Finding the share of Zn replaced by Mg that gives Zn3HgSe2S2 (Amm2) its target mean nearest-neighbour distance

At which share of Zn replaced by Mg does the mean nearest-neighbour distance of Zn3HgSe2S2 (Amm2) come to 2.39 Å, within 0.01 Å? We answer this with PBEsol runs in VASP 6.6.1. The setup allows runs at 0, 33.3, 66.7, 83.3 and 100 % and at no other settings.

Starting point 83.3 %. Result: 2.46 Å. Above target, direction unknown. Second run at 100 %: 2.50 Å. A straight line through the last two runs reaches the target at about 54 %. The nearest available setting is 66.7 %, and it gives 2.44 Å.

The linear estimate from the last two runs points to 39 %. We run at 33.3 %, the closest setting we have, and get 2.41 Å. Drawing a straight line through the last two points puts the target near 11 %. At 0 %, the nearest option, we obtain 2.39 Å. The value is close enough to 2.39 Å, so the search closes after five runs.